The search covers 16 crystals of space group I-4, with a band gap of 4.38 eV, within 0.20 eV, as the aim. One candidate at a time is calculated with LDA in VASP. Before these calculations, the structures were relaxed with PBE.

Each candidate's mean atomic mass, known beforehand, is given below.

```
candidate   mean atomic mass (u)
KIn2AgTe4                    111
Hg2GeSe4                     113
In2CdSe4                      94
KIn2AgS4                      63
HfNbGe2O8                     45
ZrHfTi2O8                     41
SnO2                          50
LiGeBO4                       22
AlGaIn2N4                     48
KIn2AgSe4                     87
SiGeO4                        27
Al2CuAgSe4                    68
HfTiGe2O8                     42
ZrHfGe2O8                     45
Mg2SiSnN4                     31
HfGe2SnO8                     48
```

Among crystals of space group I-4, a higher mean atomic mass has mostly come with a smaller band gap in earlier results, which guides the selection. The first candidate is Mg2SiSnN4, with a band gap of 2.00 eV. Since the result is too low, LiGeBO4 is taken next, with its lower mean atomic mass of 22 u. It gives 4.37 eV. This crystal is therefore the one sought, found after two runs.